The aim is a crystal with a transverse speed of sound of 3.94 km/s, within 0.08 km/s, chosen from 11 crystals of space group Pm. Candidates are calculated one by one with PET-MAD-S 1.6 in UPET.

What I have to start with is the mean atomic mass of each candidate, listed below.

```
candidate     mean atomic mass (u)
Al4Sb2AsP                    57.17
SiGe18Pb                     77.13
Hf2Ti3Mo3N8                  56.28
GaIn3Tl4C6                   93.13
Al2Ga2P3N                    37.54
AlGa5As3N3                   53.53
HfTiSiGe                     81.77
Ba4ClF7                      59.81
Al2In2SbAs3                  78.77
Zn3Be2Te3SeS                 70.80
Y2ScAl2In3N8                 45.83
```

For crystals of space group Pm, I know from earlier results that the transverse speed of sound mostly falls as the mean atomic mass rises. Where I need a lower transverse speed of sound, I pick a candidate whose mean atomic mass is higher.

To begin, I calculate Al4Sb2AsP and obtain a transverse speed of sound of 3.05 km/s. Since the value lies below the target, I choose a crystal with a lower mean atomic mass. This is Al2Ga2P3N (37.54 u), which gives 4.18 km/s. A straight line through the last two results puts the target at a mean atomic mass of about 41.71 u. Of the crystals left, Y2ScAl2In3N8 comes nearest, at 45.83 u, and it gives 3.93 km/s. The result for Y2ScAl2In3N8 is 3.93 km/s, which meets the target of 3.94 km/s after three runs.